Which of 8 crystals of space group P-6m2 has a minimum direct gap of 3.31 eV, to within 0.20 eV? To answer this, the minimum direct gap is calculated for individual candidates in turn, using HSE06 in VASP 6.6.1. All crystal structures had been relaxed with r2SCAN before the present calculations were made.

The mean atomic mass of each candidate is already known and is listed below.

| candidate | mean atomic mass (u) |
|---|---|
| HfSiO4 | 45 |
| YGaIn2O6 | 48 |
| RbSrCO3F | 36 |
| SrSn2PbO6 | 63 |
| Zn4Se3S | 66 |
| La2BeSb2Se | 102 |
| La2BeSb2S | 94 |
| La2BeSb2Te | 110 |

Earlier results for crystals of space group P-6m2 show that those with a higher mean atomic mass mostly have a smaller minimum direct gap. This guides the choice of the next candidate.

For RbSrCO3F, the first candidate, the calculated minimum direct gap is 5.97 eV. Since the result exceeds the target, the next candidate should have a higher mean atomic mass. This is Zn4Se3S (66 u), which gives 1.69 eV. A straight line through the last two results puts the target at a mean atomic mass of about 55 u. Of the remaining candidates, YGaIn2O6 comes nearest (48 u), and it gives 3.28 eV. This is the crystal that was sought, and the search ends.